Data for CuScO2 (R-3m): mean nearest-neighbour distance against biaxial strain in the (11-20) plane

Sought: the biaxial strain in the (11-20) plane that gives CuScO2 (R-3m) a mean nearest-neighbour distance of 1.95 Å, within 0.01 Å. All runs were made with PBEsol in GPAW. No settings other than 0, +1.5, +3 and +4.5 % were considered in the calculations.

A first run is made at 0 %. It gives 1.90 Å. The next run used +1.5 %, which gave 1.92 Å. This setting was chosen on the side indicated by physics, since stretching a crystal usually moves its atoms apart and the preceding value was too low. The last step went the right way but not far enough, so +4.5 %, further on, is taken next. It gives 1.95 Å. The target 1.95 Å is thereby reached within the tolerance, and no further runs were made.